**Tuning the mean nearest-neighbour distance of Si2GeSn (P-4m2) by biaxial strain in the (110) plane**

The biaxial strain in the (110) plane giving a mean nearest-neighbour distance of 2.5017 Å ± 0.0007 Å for Si2GeSn (P-4m2) is sought. Runs are made with GFN1-xTB in tblite. No settings other than -1, -0.5, 0, +0.5 and +1 % can be run.

Run 1, at 0 %: 2.4964 Å. The value so far is too low. Since stretching a crystal usually moves its atoms apart, the next setting was taken on the side this indicates: +1 %, which gave 2.5036 Å. The runs at 0 % and +1 % lie on either side of the target, so +0.5 % is tried. 2.5000 Å is obtained. The search ends without a match. +0.5 % and +1 % are adjacent settings whose results bracket the target of 2.5017 Å, yet both fall outside the tolerance. +0.5 % comes closest, at 2.5000 Å. Linear interpolation between them gives about +0.74 % for the target.

All runs are collected below in the order performed.

```
strain (%)  mean nearest-neighbour distance (Å)
0                                        2.4964
1                                        2.5036
0.5                                      2.5000
```